This example searches among 13 films with (11-20) faces. The goal is an ionisation energy of 6.39 eV, within 0.07 eV. Each run calculates one candidate with r2SCAN in the unnamed code. Earlier calculations give the band gap of each candidate. They are listed below.

| candidate | crystal structure | film | band gap (eV) |
|---|---|---|---|
| SiGe3Sn2(11-20) | P3m1 | 4.2 Å, H-capped | 2.033 |
| In2O3(11-20) | R-3c | 11.0 Å | 1.059 |
| Cs4CdAsP(11-20) | R3m | 6.2 Å | 0.692 |
| WMoSi2C4(11-20) | P3m1 | 4.6 Å | 0.290 |
| MgTe(11-20) | NiAs type | 12.5 Å | 2.133 |
| GaCuO2(11-20) | R-3m | 4.5 Å | 0.866 |
| MgZnSe2(11-20) | P3m1 | 8.3 Å | 2.983 |
| Be3CdSeS3(11-20) | R3m | 9.0 Å | 2.244 |
| Al4GaSb5(11-20) | R3m | 8.7 Å | 0.999 |
| AlGa3InP5(11-20) | R3m | 3.9 Å | 2.277 |
| InCdSbS(11-20) | R3m | 8.8 Å | 1.521 |
| MgCdS2(11-20) | P3m1 | 6.1 Å | 3.053 |
| MgHfIn2O6(11-20) | P-3m1 | 5.2 Å | 2.244 |

To choose, we look at earlier results for films with (11-20) faces. There, a higher ionisation energy mostly goes with a larger band gap.

First we calculate WMoSi2C4(11-20). This gives 4.89 eV.

The value falls short of the target. Next is InCdSbS(11-20), with a larger band gap, namely 1.521 eV. The calculation gives 5.34 eV.

The result lies below the target. So we turn to Be3CdSeS3(11-20), which has a larger band gap of 2.244 eV. Its value is 5.62 eV.

We are too low. A crystal with a larger band gap should help. MgZnSe2(11-20) has 2.983 eV and gives 6.30 eV.

The value is below the target. The next candidate should have a larger band gap. We take MgCdS2(11-20), whose band gap is 3.053 eV. The result is 6.43 eV.

This matches the target of 6.39 eV, so this crystal is the answer.